The question here is at which share of Ti replaced by Hf the distance to the site's neighbours of LiTi2Ag (P4mm) reaches 2.9810 Å, within 0.0020 Å. We answer it with PET-MAD-S 1.6 calculations in UPET. The choice is limited to 0, 6.25, 12.5 and 25 %. Runs at other settings are not possible.

A first run at 0 % yields 2.9392 Å. Since the first run, at the very edge of the range, fell short of the target, the search could only move one way. The run at 12.5 % followed and returned 2.9880 Å. Since the results at 0 % and 12.5 % bracket the target, the next run is at 6.25 %, between the two. This gives 2.9824 Å. Since this is within the tolerance, we stop here.

The runs discussed above are listed in the table that follows, in the order they were performed.

```
share replaced (%)  mean distance to neighbours (Å)
0                                            2.9392
12.5                                         2.9880
6.25                                         2.9824
```